Among 10 crystals of four elements, we search for one with a density of 13.65 g/cm³ within 0.10 g/cm³. Candidates are computed one by one using LDA in VASP.

Below, the candidates are listed with their known mean atomic mass.

\begin{tabular}{lr}
\hline
candidate & mean atomic mass (u) \\
\hline
WTeSe3O3 (Cmm2) & 74.54 \\
ZnCd3Pt3Sn (Pmm2) & 138.32 \\
Sc2Cd3SiO8 (Cm) & 41.66 \\
TiZnMoO6 (Cm) & 33.91 \\
TiZnTeO6 (Cm) & 37.43 \\
ScBiTe2Se (R3m) & 117.62 \\
Li5MoAs2N (P4/mmm) & 32.72 \\
NaLiTa2O6 (Cmmm) & 48.78 \\
Ni3PdSi3Ge (Pm) & 54.92 \\
ScGaBN3 (P3m1) & 27.92 \\
\hline
\end{tabular}

Earlier results for crystals of four elements indicate that those with a higher mean atomic mass mostly have a higher density, which is used to guide the search. We begin with WTeSe3O3, obtaining 4.90 g/cm³. Next is ZnCd3Pt3Sn, whose mean atomic mass of 138.32 u is higher. Its result is 13.63 g/cm³. This identifies the crystal sought, which concludes the search.